# A search among crystals of space group I-42m that contain oxygen for a crystal with a given maximum zone-centre phonon frequency without LO shift

The question is which of 13 crystals of space group I-42m that contain oxygen has a maximum zone-centre phonon frequency without LO shift of 787 cm⁻¹, within 5 cm⁻¹. We calculate the maximum zone-centre phonon frequency without LO shift for one candidate at a time, with PBEsol in VASP. Previous calculations provide the mean nearest-neighbour distance of all candidates, and we summarise them in the table that follows.

```
candidate	mean nearest-neighbour distance (Å)
BaCaTi2O6	2.09
Cs3NbO8	1.89
Li3NbO8	1.67
K3NbO8	1.83
HfTi3O8	1.90
LaLuAl2O6	1.99
SrTi2PbO6	2.10
SrMgTi2O6	2.03
Na3NbO8	1.75
BaSrZr2O6	2.21
Rb3NbO8	1.86
Rb2KNbO8	1.85
NaLaHf2O6	2.15
```

The choice is guided by earlier results for crystals of space group I-42m that contain oxygen. In those, crystals with a larger mean nearest-neighbour distance mostly show a lower maximum zone-centre phonon frequency without LO shift.

Run 1: LaLuAl2O6, which gives 765 cm⁻¹.

Since we are below the target, we move to a smaller mean nearest-neighbour distance. HfTi3O8, at 1.90 Å, gives 789 cm⁻¹.

This value matches the target of 787 cm⁻¹, so the crystal is the one sought, and we stop here.